For Si (diamond), the share of Si replaced by Ge that gives a Young's modulus of 144 GPa, within 2 GPa, is sought here with r2SCAN in the unnamed plane-wave code. Calculations can be carried out only at the following settings: 0, 25, 50, 75 and 100 %.

The search starts at 50 %, which gives 153 GPa. This is too high, and one run does not show which way to go, so a second run is made at 75 %. It gives 143 GPa.

The search is complete, since this value is within the tolerance. By interpolation, the setting for exactly 144 GPa is about 72.5 %.